Among 12 crystals that contain carbon, we look for a maximum zone-centre phonon frequency without LO shift of 643.86 cm⁻¹ with a tolerance of 10.00 cm⁻¹. The maximum zone-centre phonon frequency without LO shift of each candidate is calculated with PBE in CP2K, one at a time. The following table gives the mean nearest-neighbour distance of the candidates, taken from earlier calculations.

\begin{tabular}{lrr}
\hline
candidate & structure & mean nearest-neighbour distance (Å) \\
\hline
SiSn3C4 & P-43m & 2.04 \\
TiCrC2 & R-3m & 2.08 \\
GeSnPbC & P3m1 & 2.39 \\
TaC & WC type & 2.27 \\
Ge3C & P-6m2 & 2.14 \\
Si2GeC & P3m1 & 2.05 \\
ZrSiC2 & P-4m2 & 2.01 \\
ScTaC2 & R-3m & 2.24 \\
Si2Pb3C3 & Amm2 & 2.07 \\
TaSiSnC & Pmm2 & 2.15 \\
SiC & zinc blende & 1.89 \\
Sc3AlC & Pm-3m & 2.44 \\
\hline
\end{tabular}

Among crystals that contain carbon, a larger mean nearest-neighbour distance mostly goes with a lower maximum zone-centre phonon frequency without LO shift, as earlier results show. We use this to choose among the candidates.

Starting with Sc3AlC, we obtain 447.48 cm⁻¹.

This is too low, so the next candidate should have a smaller mean nearest-neighbour distance. We take TaC, whose mean nearest-neighbour distance is 2.27 Å. It gives 496.39 cm⁻¹.

The result is below the target. The next choice is a crystal with a smaller mean nearest-neighbour distance: Ge3C, at 2.14 Å. It gives 758.82 cm⁻¹.

From the last two results, a straight line points to a mean nearest-neighbour distance near 2.20 Å. ScTaC2 is nearest among those left, with 2.24 Å, and gives 705.09 cm⁻¹.

The search ends here without a match. From the results so far and the rule that guided the search, the wanted crystal should have a mean nearest-neighbour distance between 2.24 Å and 2.27 Å. None of the untried candidates falls in that range. The closest result was that of ScTaC2, at 705.09 cm⁻¹.